At what pressure does BeAl (WC type) get a change in volume per atom of -6.7 %, within 0.2 %? Calculations with LDA in GPAW 26.7.0 answer that. As for the grid, it covers 2, 4, 6 and 8 GPa and nothing in between, since no other settings could be run.

The first run, at 2 GPa, gives -1.9 %.

With the first run at the end of the range already too high, the search could only move one way. Running 6 GPa gave -5.3 %.

A straight line through the last two runs reaches the target at about 7.6 GPa. The nearest available setting is 8 GPa, which gives -6.8 %.

That matches -6.7 % within tolerance, so the search is done.